This search covers 10 crystals that contain barium and targets a Young's modulus of 47.50 GPa within 6.00 GPa. The Young's modulus is calculated for each candidate in turn, with MACE-MPA-0 in MACE. Earlier calculations provide the following formation energies for the candidates.

| candidate | structure | formation energy (eV/atom) |
|---|---|---|
| Ba2ZrSnO6 | Fm-3m | −2.88 |
| BaTiAl2O6 | R-3 | −3.12 |
| BaTe | rock salt | −1.81 |
| Ba4PbO5 | I4/m | −2.30 |
| BaCa2P2 | Cmc2_1 | −1.09 |
| Ba3HfPb2O9 | P4/mmm | −2.39 |
| Ba3HfNb2O9 | P4/mmm | −3.11 |
| Ba2ScNbO6 | Fm-3m | −3.22 |
| BaSr2O3 | Cmcm | −2.70 |
| BaCaSn2O6 | P4/mmm | −2.28 |

Since earlier results for crystals that contain barium mostly pair a higher formation energy with a lower Young's modulus, we choose candidates accordingly. Starting with BaSr2O3, we obtain a Young's modulus of 92.05 GPa. To bring the value down, the search moves to a higher formation energy and takes BaCaSn2O6 (−2.28 eV/atom), which gives 202.30 GPa. Against expectation, BaCaSn2O6 moved the result away from the target. The formation energy is clearly only part of the picture, and we continue. To bring the value down, the search moves to a higher formation energy and takes BaCa2P2 (−1.09 eV/atom), which gives 51.44 GPa. That matches the target of 47.50 GPa, so this is the crystal sought.